This section seeks, among 12 crystals of space group P4/mmm, one whose shear modulus is 55.37 GPa within 3.00 GPa. Each candidate is calculated in turn with MACE-MPA-0 in MACE.

Earlier calculations give the volume per atom of each candidate, as listed below.

| candidate | volume per atom (Å³) |
|---|---|
| Ba2SrHf3O9 | 14.64 |
| Ca3AlN3 | 16.52 |
| HgCdSe2 | 24.24 |
| KLaTi2O6 | 12.21 |
| CuMo | 13.90 |
| Ba2TaPbO6 | 16.16 |
| Ba2TiSnO6 | 13.83 |
| HfMoSi4 | 14.36 |
| PtRhW6 | 15.60 |
| La2MnAlO6 | 11.66 |
| NiPdSi4 | 14.98 |
| HfTaPb2O6 | 14.04 |

As earlier results for crystals of space group P4/mmm show, those with a larger volume per atom tend to have a lower shear modulus, which serves as a guide in choosing candidates.

The first candidate is Ba2TiSnO6, with a shear modulus of 90.48 GPa.

The result is too high, so the next candidate should have a larger volume per atom: Ca3AlN3, at 16.52 Å³, which gives 40.69 GPa.

A straight line through the last two results puts the target at a volume per atom of about 15.73 Å³. Of the candidates left, PtRhW6 comes nearest at 15.60 Å³, and it gives 70.90 GPa.

Linear estimation from the last two results gives a volume per atom of about 16.07 Å³. Of the remaining crystals, Ba2TaPbO6, at 16.16 Å³, lies nearest, and it yields 55.68 GPa.

Since the result is close enough to the target of 55.37 GPa, this is the crystal sought, found after four runs.